At which thickness of a film with (010) faces does the electron affinity of Sc2S3 (C2/m) reach 4.027 eV, within 0.030 eV? Calculations with vdW-DF-cx in SIESTA answer this. Geometries come from an earlier relaxation with PBEsol. Sampling is restricted to 5.5, 10.9, 16.4 and 21.9 Å, with nothing in between.

At 16.4 Å, the first run gives 4.214 eV.

That is too high, and one run does not show which way to go, so a second run follows at 5.5 Å. It gives 3.660 eV.

Results at 5.5 Å and 16.4 Å lie on either side of the target. At 10.9 Å, between them, the value is 4.007 eV.

This falls within the tolerance, so the search for 4.027 eV ends with three runs.